I wanted to find out which of 10 crystals that contain oxygen had a density of states near the Fermi level of 0.445 states/eV per atom, within 0.020 states/eV per atom. The candidates were calculated one at a time with RPBE+U in VASP. For the geometry, structures that had previously been relaxed with PBEsol were used.

The known mean atomic mass of the candidates is listed in the next table.

```
candidate,structure,mean atomic mass (u)
TiBO3,R-3c,21
CrSnO3,R3c,44
Ba2FeHgO4,P4/mmm,74
HfVO4,I-4m2,49
Ba2CdHgO4,P4/mmm,81
Ba2CuHgO4,P4/mmm,75
Ba2MnHgO4,P4/mmm,74
HfWO4,I-4m2,71
Sr2TiNbO6,Fm-3m,41
Ba2CoHgO4,P4/mmm,75
```

Among crystals that contain oxygen, a higher mean atomic mass had mostly come with a lower density of states near the Fermi level in earlier results, so this trend was followed when picking candidates.

The first candidate was Ba2MnHgO4, with a calculated density of states near the Fermi level of 0.145 states/eV per atom. Because the result was too low, the search turned to a lower mean atomic mass. CrSnO3, with a mean atomic mass of 44 u, gave 0.441 states/eV per atom. This was the crystal that was being looked for, so the search ended.